At which biaxial strain in the (0001) plane does the mean nearest-neighbour distance of Cd2I3Cl (R-3m) come to 2.866 Å, within 0.001 Å? This was determined from vdW-DF-cx calculations in SIESTA. Within this study, runs can be made at -0.8, 0, +0.8 and +1.6 % and at no other setting.

A first calculation at 0 % results in 2.874 Å. At this stage the result was too high. It is known that stretching a crystal usually moves its atoms apart, so -0.8 % was chosen next, giving 2.866 Å. This lies within the tolerance, and the search for 2.866 Å ended after two runs.